The question here is at which biaxial strain in the (0001) plane the maximum zone-centre phonon frequency without LO shift of LaBr3 (P6_3/m) reaches 154.21 cm⁻¹, within 0.50 cm⁻¹. Calculations with PBEsol in VASP 6.6.1 are used to answer it. Calculations are available only at the following settings: -2.4, -1.2, 0, +1.2 and +2.4 %.

Starting at 0 %, the result is 156.40 cm⁻¹.

Being above the target, this result calls for a second run to find the trend. At +1.2 % we obtain 154.17 cm⁻¹. This is within the tolerance, so the search ends here after two runs.